### Finding a crystal with a chosen electronic permittivity among crystals that contain potassium

The task is to find a crystal with an electronic permittivity of 3.314 among 15 crystals that contain potassium. A result within 0.100 counts. We run PBE in VASP 6.6.1, one candidate at a time.

We already know the minimum direct gap of every candidate from earlier calculations. Here they are.

| candidate | minimum direct gap (eV) |
|---|---|
| KBiO2 (R-3m) | 1.719 |
| K2Se (antifluorite) | 2.197 |
| K3NaCr2O8 (P-3m1) | 2.908 |
| KCdCO3F (P-6m2) | 1.740 |
| RbKGeF6 (P3m1) | 5.782 |
| KIO4 (I4_1/a) | 2.368 |
| KLiTa2O6 (Cmmm) | 2.291 |
| KLi7O4 (P-43m) | 4.032 |
| K2ZrAlBO6 (R3m) | 3.465 |
| CsKBr2 (R-3m) | 4.219 |
| K2NiF6 (Fm-3m) | 1.677 |
| KLiSO4 (P6_3) | 5.432 |
| KLaSn2O6 (P4/mmm) | 1.673 |
| K2ClF (P4/mmm) | 4.956 |
| K2PtH6 (Fm-3m) | 4.135 |

Among crystals that contain potassium, a larger minimum direct gap mostly goes with a lower electronic permittivity. This guides our choice.

Our first calculation is for K2ClF. It gives 2.108.

Since the value is too low, a crystal with a smaller minimum direct gap is chosen next. This is K2ZrAlBO6, with 3.465 eV, and it gives 3.203.

From a straight line through the last two results, we expect the target near a minimum direct gap of 3.314 eV. Among those left, K3NaCr2O8 is nearest, with 2.908 eV. There we get 2.725.

With K3NaCr2O8, we got further from the target, not closer. The rule of thumb failed here. Other factors matter besides the minimum direct gap. The search continues. With the result below the target, the search moved to K2Se, whose minimum direct gap is smaller at 2.197 eV, and obtained 3.302.

We have found the crystal we were looking for. The search is over.